Runs with r2SCAN+D3(BJ) in the unnamed plane-wave code are used to find a crystal with a maximum gap near the Fermi level of 1.4 eV, within 0.1 eV. There are 14 sulfur-doped crystals to choose from, and they are calculated one at a time. The change in volume per atom of each candidate is known from earlier calculations. The table lists these values.

```
candidate   crystal structure                     defect  change in volume (%)
HfSe2               CdI2 type  S-doped, cell of 27 atoms                  -0.6
InSe                 P6_3/mmc  S-doped, cell of 32 atoms                  -0.6
GaIn3TeSe3               P3m1  S-doped, cell of 32 atoms                  -1.6
Si2GeN4                  Imma  S-doped, cell of 28 atoms                   5.2
TaBiO4                    P-1  S-doped, cell of 24 atoms                   3.8
Ta2VO6               P4_2/mnm  S-doped, cell of 36 atoms                   2.8
GaAgO2                 Pna2_1  S-doped, cell of 32 atoms                   2.7
ZrI2Cl2                  P2/c  S-doped, cell of 30 atoms                   0.1
Ga3AlN4                  P3m1  S-doped, cell of 32 atoms                   4.4
Sb2Te2Se                 R-3m  S-doped, cell of 35 atoms                  -1.1
SbAs3Te6               P2_1/m  S-doped, cell of 40 atoms                  -0.6
Si3N4                  P6_3/m  S-doped, cell of 42 atoms                   2.7
NbGaO4                   C2/m  S-doped, cell of 36 atoms                   3.2
ScAlGa4N6                  Cm  S-doped, cell of 36 atoms                   3.7
```

The choice of candidates is guided by earlier results. For sulfur-doped crystals, those with a larger change in volume per atom mostly have a larger maximum gap near the Fermi level. The first candidate is S-doped HfSe2. Its maximum gap near the Fermi level comes out as 0.8 eV. This result is too low. A crystal with a larger change in volume per atom is therefore next. This is S-doped ZrI2Cl2, with a change in volume per atom of 0.1 %. It gives 1.4 eV. The target of 1.4 eV is reached within the tolerance. This crystal is the answer, found after two runs.